# Search among crystals that contain oxygen for a specified density

Calculations with r2SCAN+rVV10 in the unnamed plane-wave code were performed for one candidate at a time, in order to identify among 11 crystals that contain oxygen one whose density is 7.934 g/cm³, within 0.200 g/cm³.

The mean atomic mass of each candidate is already known and is listed below.

| candidate | mean atomic mass (u) |
|---|---|
| ZnPbO2 (P4mm) | 76 |
| Y2Ge2O5 (P-3m1) | 45 |
| SiO2 (P6_222) | 20 |
| Ba4SrZr5O15 (Cmmm) | 53 |
| PbZrO3 (Imma) | 69 |
| Mg3AlGaO6 (R3m) | 24 |
| CrTeO6 (Pm) | 34 |
| HfMoO5 (Pm) | 51 |
| Bi4TeSO4 (Cmmm) | 106 |
| AlGaCu2O4 (P-3m1) | 36 |
| NiO2 (P6_3mc) | 30 |

For crystals that contain oxygen, earlier results indicate that the density is mostly higher where the mean atomic mass is higher. This was taken into account when the candidates were chosen. A value of 6.052 g/cm³ was obtained for the first candidate, Ba4SrZr5O15. This result is too low, so a candidate with a higher mean atomic mass was taken next: ZnPbO2, with a mean atomic mass of 76 u. It gave 7.855 g/cm³. The result matches the target of 7.934 g/cm³, and the search among the crystals was ended.